At which biaxial strain in the (001) plane does the volume per atom of ZrNbN2 (P4/mmm) come to 11.86 Å³, within 0.03 Å³? We answer this with PBE calculations in VASP 6.6.1. The search is limited to the settings 0, +1.2, +2.4 and +3.6 %.

A run at 0 % comes first. It returns 11.45 Å³.

The value so far is too low. We know that stretching a crystal usually gives it more volume. The next setting is therefore +1.2 %. It gives 11.65 Å³.

A straight line through the last two runs reaches the target at about +2.5 %. The nearest available setting is +2.4 %. It gives 11.87 Å³.

The result is close enough to 11.86 Å³. No further run is needed.